Among 12 crystals that contain gallium, I searched for one whose band gap is 0.57 eV to within 0.10 eV. Each candidate was calculated separately with LDA in VASP. Structural relaxation was done separately, with r2SCAN, before these runs.

I list the candidates with their mean atomic mass, which was available before the search.

| candidate | structure | mean atomic mass (u) |
|---|---|---|
| Sc3Ga2InN6 | P3m1 | 39 |
| GaCuS2 | I-42d | 49 |
| Al3Ga2InSb6 | P3m1 | 89 |
| YGaIn4N6 | Cm | 58 |
| LaLuGa2O6 | I-42m | 55 |
| GaIn2P3 | P3m1 | 65 |
| LiGaSeS | I2_12_12_1 | 47 |
| ZrGa2 | Cmcm | 77 |
| GaCuO2 | R-3m | 41 |
| Ga2Ge2O7 | C2/c | 36 |
| GaAl3N4 | R3m | 26 |
| Al4GaSb5 | Imm2 | 79 |

Earlier results for crystals that contain gallium link the two properties: a higher mean atomic mass mostly means a smaller band gap. I pick the candidate accordingly.

1. My first calculation was for GaIn2P3. It gave 0.44 eV.
2. To bring the value up, I picked LaLuGa2O6, with a lower mean atomic mass (55 u), and got 3.77 eV.
3. A straight line through the last two results puts the target at a mean atomic mass of about 65 u. Of the remaining candidates, YGaIn4N6 comes nearest (58 u), and it gave 0.61 eV.

With this result inside the tolerance, I have found the crystal, after three runs.